**Matching a wanted formation energy within crystals that contain lithium**

We are looking among 14 crystals that contain lithium for one with a formation energy of -1.70 eV/atom, give or take 0.09 eV/atom. Each candidate is calculated separately with PBEsol in Quantum ESPRESSO. Here is the mean nearest-neighbour distance of each candidate, as found in earlier calculations.

| candidate | structure | mean nearest-neighbour distance (Å) |
|---|---|---|
| NaLiHfMoO6 | R3 | 1.9757 |
| Li2MnFeO4 | P2 | 1.9766 |
| NaLi3TiSe4 | P-43m | 2.4976 |
| Na3LiI4 | P-43m | 2.8747 |
| Ca4LiB3N6 | Im-3m | 1.7380 |
| LiBr | wurtzite | 2.5137 |
| LiAgCl2 | P4/mmm | 2.6713 |
| Li4TaNb3O12 | R3 | 1.9234 |
| Li2InPt | F-43m | 2.7205 |
| LiI | wurtzite | 2.7422 |
| Li2CrO2 | P-3m1 | 1.9845 |
| Li4Zr3Ti | I4mm | 2.9676 |
| SrLi4N2 | I4_1/amd | 2.0538 |
| LiAlGe | half-Heusler | 2.5770 |

In earlier results for crystals that contain lithium, the formation energy was mostly higher where the mean nearest-neighbour distance was larger. This tells us which candidate to try next. For Li2CrO2, the first candidate, the formation energy is -1.50 eV/atom. Too high, which points to a smaller mean nearest-neighbour distance. Li4TaNb3O12, at 1.9234 Å, gives -2.68 eV/atom. Too low, which points to a larger mean nearest-neighbour distance. Li2MnFeO4, at 1.9766 Å, gives -1.76 eV/atom. The search stops with this crystal, since it is the one we were looking for.